Among 10 crystals of four elements, we looked for a maximum zone-centre phonon frequency without LO shift of 396.5 cm⁻¹ to within 20.0 cm⁻¹, calculating one candidate at a time with PET-OMat-S in UPET 0.3.1.

The candidates and their already known mean atomic masses were as follows.

\begin{tabular}{lrr}
\hline
candidate & structure & mean atomic mass (u) \\
\hline
Ti6FeTeS & P-6 & 55.86 \\
NiPd2IrGe2 & P-6m2 & 101.50 \\
ZnPb2Te2Se & I4mm & 135.66 \\
SrPt2BiP & I4mm & 143.55 \\
ZrTi2Nb2N5 & Cm & 44.28 \\
Y2ZnPdSn4 & P4/mmm & 103.06 \\
TiTa4NbC4 & C2/m & 91.26 \\
GaB3As2N2 & R3m & 35.00 \\
Ta2Cr3CN4 & Amm2 & 58.59 \\
ZnHgSnTe3 & Imm2 & 127.91 \\
\hline
\end{tabular}

For crystals of four elements, earlier results indicated that the maximum zone-centre phonon frequency without LO shift is mostly lower where the mean atomic mass is higher. The choice was guided by this. First calculated was GaB3As2N2, with a maximum zone-centre phonon frequency without LO shift of 925.8 cm⁻¹. Too high. The next candidate, Y2ZnPdSn4, had a higher mean atomic mass of 103.06 u and came out at 192.3 cm⁻¹. A linear estimate gave about 84.11 u for the mean atomic mass. The closest candidate left was TiTa4NbC4, with 91.26 u, and it came out at 678.6 cm⁻¹. Joining the last two results by a straight line gave a mean atomic mass of about 98.11 u. We took NiPd2IrGe2, the nearest remaining candidate at 101.50 u, and got 269.5 cm⁻¹. The search was closed after four runs without finding a suitable crystal. To reach 396.5 cm⁻¹, the mean atomic mass would have had to lie between 91.26 u and 101.50 u, going by the rule and the results obtained. The untried candidates all fell outside this range. The closest value recorded was 269.5 cm⁻¹, for NiPd2IrGe2.